**The volume per atom of ScInCu2O4 (C2/m) as a function of strain along [001] under uniaxial stress, with a search for a target value**

I look for the strain along [001] under uniaxial stress at which the volume per atom of ScInCu2O4 (C2/m) comes to 13.163 Å³, within 0.010 Å³, using PBEsol in SIESTA. Only the settings -1.5, -0.75, 0, +0.75 and +1.5 % can be calculated here.

At 0 %, the first result is 13.216 Å³. Because stretching a crystal usually gives it more volume and the current value is too high, the next setting to try is −1.5 %. It gives 13.116 Å³. The last two runs, joined by a straight line, point to about −0.79 %. I take −0.75 % as the nearest setting and obtain 13.167 Å³. This falls within the tolerance, so I ended the search.